### Finding the biaxial strain in the (001) plane that gives NbRuO4 (Cmmm) a wanted volume per atom

Question: at what biaxial strain in the (001) plane is the volume per atom of NbRuO4 (Cmmm) equal to 11.65 Å³, within 0.02 Å³? Method: SevenNet-0 calculations with SevenNet 0.13.0. The choice is limited to -1, 0, +1 and +2 %, the only settings at which runs can be made.

The search begins at −1 %, which gives 11.49 Å³. Because stretching a crystal usually gives it more volume, a value that is too low points to 0 %. That run gives 11.59 Å³. A straight line through the last two runs reaches the target at about +0.6 %. The nearest available setting is +1 %, which gives 11.69 Å³. Here the search ends without a match. The results for 0 % and +1 % bracket 11.65 Å³, but neither is close enough. The best available is +1 %, giving 11.69 Å³. Straight-line interpolation puts the target at about +0.6 %.